### Finding the share of Ni replaced by Al that gives Ni (fcc) a chosen volume per atom

Calculations with EAM in LAMMPS 22 Jul 2025 are used to find out at which share of Ni replaced by Al the volume per atom of Ni (fcc) equals 11.007 Å³, within 0.050 Å³. Only the following settings are available for runs: 0, 25, 75 and 100 %.

The run at 75 % comes first and gives 13.734 Å³.

The value is above the target. With only one run we do not yet know the direction, so we try 0 % and obtain 10.903 Å³.

The results at 0 % and 75 % bracket the target. A run at 25 %, between the two, yields 11.027 Å³.

The value falls within the tolerance, so no further runs are needed. In all, the search took three runs.

It helps to see all the runs together. The table gives them in the order in which they were done.

| share replaced (%) | volume per atom (Å³) |
|---|---|
| 75 | 13.734 |
| 0 | 10.903 |
| 25 | 11.027 |